The goal is the share of Ge replaced by Si at which PdPtGe2 (Pmc2_1) has a lattice parameter c of 5.7295 Å, to within 0.0090 Å. Runs use PBEsol in VASP. The calculations can be run at 0, 25, 50, 75 and 100 % and at no other settings.

At 100 %, the calculation gives 5.5442 Å. Since the first run already sat at the end of the range and fell short of the target, only settings on one side are left. Next is 75 %: 5.5887 Å.

Still short of the target, so we continue in the same direction to 25 % and get 5.6993 Å. A linear estimate from the last two points puts the target near 11 %. We run at 0 %, the closest setting, and get 5.7263 Å. With this result inside the tolerance, the search is complete.